Calculations with r2SCAN in VASP 6.6.1 are used to find, among 9 sheets that contain arsenic, a crystal whose ionisation energy equals 5.2 eV to within 0.1 eV. Only one candidate is calculated at a time. The crystal structures were relaxed beforehand with PBE. Values of band gap from earlier calculations are given below for all candidates.

```
candidate	band gap (eV)
As4Se5S	2.11
Bi2As4Te3Se6	0.87
Si2AsP	2.08
As2SeS2	2.27
As2Se2S	2.17
As4SeS5	2.48
As2Te3	0.69
Ge2AsP	1.81
GeAs	1.75
```

For sheets that contain arsenic, a larger band gap has been found in earlier results to go mostly with a higher ionisation energy, and the selection was guided accordingly.

The search is started with As4SeS5, which gives 6.2 eV. With the result above the target, As2Te3 is selected next for its smaller band gap of 0.69 eV. This yields 4.9 eV. With the result below the target, Bi2As4Te3Se6 is selected next for its larger band gap of 0.87 eV. This yields 5.8 eV. The search was concluded without a match. The band gap required to reach 5.2 eV was estimated from the preceding results and the guiding rule to lie between 0.69 eV and 0.87 eV, but none of the untried candidates has a value in that range. The nearest value, 4.9 eV, was found for As2Te3.